This brief seeks the strain along [100] under uniaxial stress that brings the volume per atom of Ta4Nb4As3P5 (Pm) to 16.553 Å³ within 0.008 Å³, using PET-MAD-S 1.6 in UPET 0.3.1. Calculations are restricted to -0.8, 0, +0.8 and +1.6 %, with no values in between.

Starting at 0 % gives 16.453 Å³. So far the value is too low. It is known that stretching a crystal usually gives it more volume. Accordingly, +0.8 % is tried next and gives 16.504 Å³.

By a linear estimate the target lies at about +1.57 %. The nearest setting is +1.6 %, and it returns 16.557 Å³. This is within the tolerance, so the search ends.